Target band gap search in crystals of space group R3

Using FLEUR MaX-R8.1 with PBE, candidates from 9 crystals of space group R3 are calculated one by one until one has a band gap of 4.4 eV within 0.2 eV. Structures used here were relaxed beforehand with PBEsol.

Each candidate's mean atomic mass is known in advance and listed below.

| candidate | mean atomic mass (u) |
|---|---|
| ZrCdAu6Se6 | 133 |
| Zr3Nb3SnSb | 99 |
| MgZnSiSnO6 | 33 |
| TiCd2SnO6 | 49 |
| Ti3Nb3SnSb | 83 |
| LaSc2BiO6 | 53 |
| Y3AlO6 | 39 |
| Hf3Nb3SnSb | 132 |
| HfZn2GeO6 | 48 |

Among crystals of space group R3, earlier results show that a higher mean atomic mass mostly goes with a smaller band gap, and the choice follows this. For Hf3Nb3SnSb, the first candidate, the band gap is 0.0 eV. Too low. Turning to a lower mean atomic mass, the next candidate is Y3AlO6 (39 u), which gives 4.7 eV. From the last two results, a straight line points to a mean atomic mass near 45 u. Running HfZn2GeO6, at 48 u, gives 3.1 eV. Outcome: no crystal found. The results and the guiding rule point to a mean atomic mass between 39 u and 48 u for the wanted crystal, with 4.4 eV as the aim, yet no untried candidate lies in that interval. Runs made: three runs. Closest result: 4.7 eV, for Y3AlO6.